I search for the number of layers that gives MoTe2 (P6_3/mmc) an ionisation energy of 5.10 eV (tolerance 0.01 eV), calculating with LDA in CP2K 2026.2. I can only run the calculations at 1, 2, 3 and 4 layers.

First run at 3 layers: 4.91 eV. Too low, and the direction is unknown after one run. Second run at 2 layers: 4.96 eV.

The value moved toward the target without reaching it, so I continue to 1 layer and get 5.10 eV. That is within the tolerance, so I stop here after three runs.